We want the mean nearest-neighbour distance of Zr3Ti4N7 (R3m) to come to 2.189 Å, give or take 0.001 Å, and we look for the strain along [0001] under uniaxial stress that does this. Each run is a MACE-MPA-0 calculation in MACE. The available settings are -1.5, 0, +1.5 and +3 %, and no others can be used for a run.

At 0 %, the starting point, the result is 2.185 Å.

So far the result is too low. We know that stretching a crystal usually moves its atoms apart, and this tells us which side to move to. The next setting is +1.5 %, and it gives 2.189 Å. Since this lies within the tolerance, we stop here.